This search varies the share of O replaced by P for MoSn3O8 (Cmmm). The target distance to the site's neighbours is 2.4113 Å, within 0.0030 Å. Each run is a calculation with PBEsol in the unnamed code. Calculations can be done at 0, 3.12, 6.25 and 12.5 % and at no other setting.

First run at 6.25 %. Result: 2.4189 Å.
The value so far is too high. A second run follows at 3.12 %, to see which way to go. Result: 2.4110 Å.
This is within the tolerance. The search ends.